## Control of the density of ZnGeO3 (R3c) through the biaxial strain in the (0001) plane

This section finds the biaxial strain in the (0001) plane that gives ZnGeO3 (R3c) a density of 6.532 g/cm³, within 0.020 g/cm³. All runs used PBEsol as implemented in VASP 6.6.1. Only -2, -1, 0, +1 and +2 % are available as settings for the runs.

The run at 0 % gives 6.448 g/cm³.
The current result is too low. Because stretching a crystal usually lowers its density, the search moved to −1 %, which gave 6.527 g/cm³.
This is within the tolerance, and the search ends.